Searching crystals that contain strontium for a chosen basal-plane phonon-limited resistivity at 300 K

We search among 8 crystals that contain strontium for one with a basal-plane phonon-limited resistivity at 300 K of 24.77 μΩ cm within 2.00 μΩ cm, computing one candidate after the other with PBEsol in the unnamed code.

Earlier calculations give the Fermi velocity of each candidate, as the following table lists.

| candidate | structure | mean Fermi velocity (×10⁵ m/s) |
|---|---|---|
| SrGa2 | P6/mmm | 5.3 |
| SrAgO2 | P4/mmm | 8.2 |
| SrCdGe | P-6m2 | 4.2 |
| SrCuO2 | P4/mmm | 6.7 |
| SrAlSi | P-6m2 | 5.8 |
| SrCdSi | P-6m2 | 4.3 |
| SrSi2 | CdI2 type | 6.2 |
| SrSi2 | R-3m | 4.4 |

Earlier results for crystals that contain strontium show that those with a higher Fermi velocity mostly have a lower basal-plane phonon-limited resistivity at 300 K. We use this to guide the choice.

A first calculation for SrSi2 (R-3m) yields 39.37 μΩ cm. We need a higher Fermi velocity and take SrGa2, with 5.3 ×10⁵ m/s. It returns 24.84 μΩ cm. This meets the target 24.77 μΩ cm, so this crystal is the one we look for. The search ends after two runs.